### Finding a crystal with the required mean nearest-neighbour distance among crystals of space group I4/mmm

Find which of 14 crystals of space group I4/mmm has a mean nearest-neighbour distance within 0.04 Å of 2.35 Å. Each candidate is calculated in turn, using r2SCAN in GPAW 26.7.0.

Each candidate's mean atomic mass is already available and is listed here.

\begin{tabular}{lr}
\hline
candidate & mean atomic mass (u) \\
\hline
Cs2BaSnBr2Cl4 & 82 \\
ZnPb2TeSe2 & 128 \\
Zr2Ag & 97 \\
Y2MgO4 & 38 \\
KC2 & 21 \\
As2SeO2 & 52 \\
SrNi2Ge2 & 70 \\
SnPb2Se3 & 128 \\
MgAl2 & 26 \\
Ni2PtSi6 & 53 \\
LaRu2P2 & 81 \\
CdCu2S2 & 61 \\
TaAl3 & 65 \\
Sr2WO4 & 60 \\
\hline
\end{tabular}

In earlier results for crystals of space group I4/mmm, the mean atomic mass and mean nearest-neighbour distance mostly rise together, a higher mean atomic mass going with a larger mean nearest-neighbour distance. This shapes the choice. First, Cs2BaSnBr2Cl4: 3.10 Å. Above target, so the next candidate has a lower mean atomic mass. This is KC2, at 21 u, giving 1.84 Å. The linear estimate for the mean atomic mass is about 46 u. The nearest candidate left is As2SeO2 (52 u), giving 2.29 Å. A linear estimate from the last two results gives a mean atomic mass of roughly 56 u. The closest remaining candidate is Ni2PtSi6, at 53 u, which gives 2.37 Å. We have found the crystal matching 2.35 Å, after four runs.